Finding the pressure that gives AlPt (P2_13) the right linear thermal expansion coefficient at 300 K

The question is which pressure gives AlPt (P2_13) a linear thermal expansion coefficient at 300 K of 7.67 ×10⁻⁶/K, within a tolerance of 0.08 ×10⁻⁶/K. Each step is a calculation with PBEsol, carried out in VASP. Because runs can only be performed at 0, 2.5, 5 and 7.5 GPa, the question comes down to choosing among these settings.

The search begins at 0 GPa, where the result is 9.25 ×10⁻⁶/K. The search began at the edge of the range, where the result turned out too high. That narrowed the options to settings on one side only, and the following run, with 5 GPa, gives 8.08 ×10⁻⁶/K. On a linear estimate, the target lies at about 6.8 GPa. The nearest setting that can be used is 7.5 GPa, and it gives 7.61 ×10⁻⁶/K. This is within the tolerance of the target value, so no further runs are needed.

Here is the full set of runs, in the order in which they were performed.

```
pressure (GPa)  linear thermal expansion at 300 K (×10⁻⁶/K)
0                                                      9.25
5                                                      8.08
7.5                                                    7.61
```